The search described here concerns the share of Te replaced by Se at which the formation energy of Li2AlGaTe4 (Pc) attains -0.797 eV/atom, allowing a deviation of 0.010 eV/atom. It relies on calculations with PET-OMat-S, run in UPET 0.3.1. For this purpose, computations are limited to the values 0, 37.5, 50, 75 and 100 %.

The first run, at 50 %, gives -0.832 eV/atom. The value falls short of the target, but one run gives no indication of the direction to take. A second run at 75 % gives -0.918 eV/atom. A straight line fitted to the last two values meets the target at approximately 40 %. The run at 37.5 %, the setting closest to this estimate, returns -0.799 eV/atom. The target is thereby reached within the tolerance, and the search closes after three runs.

The following table summarizes all runs in the order in which they were performed.

```
share replaced (%),formation energy (eV/atom)
50,-0.832
75,-0.918
37.5,-0.799
```